**The minimum direct gap of crystals of space group P-6m2 that contain sulfur and a search for a set value**

There are 9 crystals of space group P-6m2 that contain sulfur to choose from. We want one with a minimum direct gap of 0.489 eV, give or take 0.040 eV. We calculate one candidate at a time with rVV10 in VASP.

Below is the volume per atom of each candidate. These numbers are from earlier calculations.

| candidate | volume per atom (Å³) |
|---|---|
| GaInSeS | 26.52 |
| BePbS2 | 25.27 |
| ZnPbS2 | 28.36 |
| ZnSnS2 | 27.94 |
| WMoS4 | 18.56 |
| BeSnS2 | 24.66 |
| CdZnS2 | 25.48 |
| W3MoS8 | 18.60 |
| WMo3S8 | 18.52 |

Among crystals of space group P-6m2 that contain sulfur, a larger volume per atom mostly goes with a smaller minimum direct gap. This is known from earlier results. It guided my choice. For GaInSeS, the first candidate, we get 0.230 eV. Since the result is too low, we look for a smaller volume per atom. BeSnS2 has 24.66 Å³. Its result is 1.269 eV. We draw a straight line through the last two results. It meets the target at a volume per atom of about 26.06 Å³. The nearest remaining crystal is CdZnS2 (25.48 Å³). Its result is 0.508 eV. This result is within the tolerance, so the search is over. This is the crystal we wanted.